# Looking for the right band gap among crystals of three elements

Goal: find, among 14 crystals of three elements, a crystal with a band gap of 1.26 eV, within 0.10 eV. We run r2SCAN in VASP 6.6.1 on one candidate at a time. All structures had already been relaxed with PBEsol before these calculations. Here's the mean atomic mass of each candidate, which we already know:

| candidate | structure | mean atomic mass (u) |
|---|---|---|
| InPS2 | P-6m2 | 52 |
| FePdPt2 | I4/mmm | 138 |
| Mg4Ta2O9 | P3 | 40 |
| Al3Co2Ni2 | R-3m | 45 |
| YGaN2 | P-4m2 | 47 |
| Al2InN3 | P3m1 | 35 |
| K2NiO2 | I4/mmm | 34 |
| SrTiO3 | R3m | 37 |
| MgSnO3 | R3c | 38 |
| Mg2CdAs2 | P-4m2 | 62 |
| MgZnO2 | I-42d | 30 |
| Lu2Pd2Pb | P4/mbm | 154 |
| Cd5SeS4 | R3m | 77 |
| Al2AsP | R3m | 40 |

So to pick the next candidate, we lean on what earlier results show for crystals of three elements: those with a higher mean atomic mass mostly have a smaller band gap. We begin with MgSnO3 and get a band gap of 3.05 eV. Since the result is above the target, we pick Cd5SeS4 with its higher mean atomic mass of 77 u. That gives 1.22 eV. That's within the tolerance of the target, so we have found our crystal.